Which of the crystals that contain nitrogen comes closest to the wanted elastic constant C11

Candidates from a set of 9 crystals that contain nitrogen are calculated in turn, with PET-OMat-S in UPET, until one has an elastic constant C11 within 10.00 GPa of 142.20 GPa.

The formation energy of each candidate is known from earlier calculations and is listed below.

| candidate | structure | formation energy (eV/atom) |
|---|---|---|
| Hf2TiVN4 | I4/mmm | −1.58 |
| HgSiPN | P3m1 | 0.13 |
| Sn2PN | R-3m | 0.35 |
| Zr2Hf2NbN5 | I4/mmm | −1.65 |
| ZrHf2MoN4 | P3m1 | −1.16 |
| Sc4AlIn2N7 | R3m | −1.17 |
| Li12WMoN8 | P-4m2 | −0.83 |
| TiTaCrN3 | P3m1 | −1.05 |
| VCrMo4N6 | P3m1 | −0.60 |

In earlier results for crystals that contain nitrogen, the formation energy and the elastic constant C11 mostly move in opposite directions: a higher formation energy comes with a lower elastic constant C11. The search uses this.

Starting with Hf2TiVN4, the result is 500.64 GPa. The result exceeds the target. The next candidate should have a higher formation energy, and HgSiPN, at 0.13 eV/atom, is chosen. It yields 134.05 GPa. This crystal is the one sought, and the search ends.